Search for the strain along [100] under uniaxial stress at which Hf2Ti7 (Amm2) reaches a target mean nearest-neighbour distance

At which strain along [100] under uniaxial stress does the mean nearest-neighbour distance of Hf2Ti7 (Amm2) reach 2.6494 Å, within 0.0006 Å? Calculations with LDA in VASP 6.6.1 answer this. Calculations can be run at 0, +1, +2 and +3 % only.

First run at 0 %: 2.6427 Å. The value so far is too low. Since stretching a crystal usually moves its atoms apart, the next run uses +2 %, which gives 2.6525 Å. A linear estimate through the last two results gives about +1.4 %. Nearest available is +1 %: 2.6496 Å. This meets the target within the tolerance. The search ends after three runs.